Our task is to find the strain along [001] under uniaxial stress at which Pb10SeS9 (C2/m) has a density of 7.705 g/cm³, within 0.004 g/cm³. Calculations with PET-OMAD-S, run in UPET 0.3.1, will answer it. We can carry out runs at 0, +1.5, +3 and +4.5 % and at no other settings.

We begin at 0 % and obtain 7.789 g/cm³.
So far the value is too high. Physics gives a clear hint here: stretching a crystal usually lowers its density. Following that hint, we move to +1.5 % and obtain 7.759 g/cm³.
A straight line through the last two runs reaches the target at about +4.2 %. The nearest setting available is +4.5 %, which gives 7.704 g/cm³.
The search is finished, since this value is close enough to 7.705 g/cm³. It took three runs.

For reference, every run from the steps above is collected in the following table, in the order in which it was made.

| strain (%) | density (g/cm³) |
|---|---|
| 0 | 7.789 |
| 1.5 | 7.759 |
| 4.5 | 7.704 |